## Search over biaxial strain in the (0001) plane for a target in-plane stress in GaInAsP (R3m)

The aim here is to find the biaxial strain in the (0001) plane at which GaInAsP (R3m) has an in-plane stress of 2.0 GPa, within 0.2 GPa. The in-plane stress was calculated with MACE-MPA-0 in MACE. The setting can take only the values -1.5, -0.75, +0.75 and +1.5 %, and no other values were available for the calculations.

At −0.75 %, the first calculation yields −1.0 GPa.

Our value is too low. We know that more stretching needs more tensile stress, so the next setting to try is +1.5 %, and it yields 1.9 GPa.

This meets the target of 2.0 GPa: the run at +1.5 % gives 1.9 GPa. The search needed two runs.